This section describes a search among 11 crystals of space group P-43m that contain phosphorus for one whose maximum zone-centre phonon frequency without LO shift equals 474 cm⁻¹, within 7 cm⁻¹. Each candidate is calculated individually with MACE-MPA-0 in MACE 0.3.16.

The following table gives the volume per atom of each candidate, taken from previous calculations.

| candidate | volume per atom (Å³) |
|---|---|
| Mg3Zn3P4 | 19.9 |
| Ga4Sb3P | 27.3 |
| SrLiIn3P4 | 26.8 |
| Al4Sb3P | 27.2 |
| Mg3Ni3P4 | 16.6 |
| NaSrIn3P4 | 28.4 |
| Al4PN3 | 12.6 |
| Al4AsP3 | 21.3 |
| Y4MgP4O | 21.7 |
| In4Sb3P | 33.5 |
| Al4As3P | 22.6 |

In earlier results for crystals of space group P-43m that contain phosphorus, those with a larger volume per atom have mostly shown a lower maximum zone-centre phonon frequency without LO shift. The search makes use of this relation when selecting candidates. SrLiIn3P4 is taken as the first candidate. The calculated maximum zone-centre phonon frequency without LO shift is 321 cm⁻¹. As the result is too low, a candidate with a smaller volume per atom is taken next. For Mg3Ni3P4 (16.6 Å³), the calculation gives 334 cm⁻¹. This is too low, so a crystal with a smaller volume per atom is chosen next: Al4PN3, with a volume per atom of 12.6 Å³. It gives 568 cm⁻¹. The search ends without a match. Based on the results so far and the rule that guided the search, the wanted crystal should have a volume per atom between 12.6 Å³ and 16.6 Å³, but none of the remaining candidates falls in that interval. After three runs, the closest result was that of Al4PN3, at 568 cm⁻¹.